Goal: find the pressure at which SiC (Pnnm) has a lattice parameter c of 3.018 Å, give or take 0.003 Å. Method: Tersoff in LAMMPS 22 Jul 2025. The settings we could run are 0, 4, 8, 12 and 16 GPa. Nothing in between was computed.

The first calculation, at 0 GPa, gives 3.060 Å. The value so far is too high. Since pressure usually shortens the lattice parameters, the next run goes to 8 GPa, which gives 3.031 Å. A straight line through the last two runs reaches the target at about 11.6 GPa. The nearest available setting is 12 GPa, which gives 3.018 Å. Good enough. The search ends here, after three runs in total.